We look for the pressure at which Si3Ge2C (P3m1) has a density of 4.138 g/cm³ (to within 0.020 g/cm³), using PBEsol in GPAW. Runs can be performed at 0, 2, 4 and 8 GPa, but not at any intermediate setting.

We start at 0 GPa, which gives 3.828 g/cm³. Because pressure raises the density, a value that is too low points toward 4 GPa. That run gives 3.985 g/cm³. Drawing a straight line through the latest two points puts the target near 7.9 GPa. At 8 GPa, the closest setting, the result is 4.132 g/cm³. This matches the target of 4.138 g/cm³ within the tolerance, so the search ends.